### Selecting a crystal from the crystals that contain zinc by its band gap

The aim was to identify, among 11 crystals that contain zinc, a crystal whose band gap is 1.123 eV to within 0.050 eV, with each candidate calculated in turn by LDA in GPAW 26.7.0. Table entries below give the formation energy of each candidate as known from earlier calculations.

```
candidate          formation energy (eV/atom)
Zn4Si3GeP8 (P-4)                        -0.30
ScZnGe (P-62m)                          -0.59
LiZnCu2 (Heusler)                       -0.10
Zn5Hg3S8 (Pm)                           -0.65
Zn4TeSeS2 (P3m1)                        -0.67
ZnCo2Au (C2/m)                           0.15
Sc2Zn2S5 (P-3m1)                        -1.40
Zn5CdTe6 (C222)                         -0.27
MgZnO2 (Fd-3m)                          -2.33
ZnHgF4 (Cmmm)                           -2.00
ZnFeO2 (P-6m2)                          -1.22
```

Earlier results for crystals that contain zinc show that those with a higher formation energy mostly have a smaller band gap. This guides the choice among the candidates.

1. The first candidate is Zn4TeSeS2, with a calculated band gap of 0.354 eV.
2. The value lies below the target, and the next candidate, Sc2Zn2S5, has a lower formation energy of -1.40 eV/atom. It yields 1.081 eV.

Since this lies within the tolerance, this crystal is the one that was looked for, and two runs were needed in all.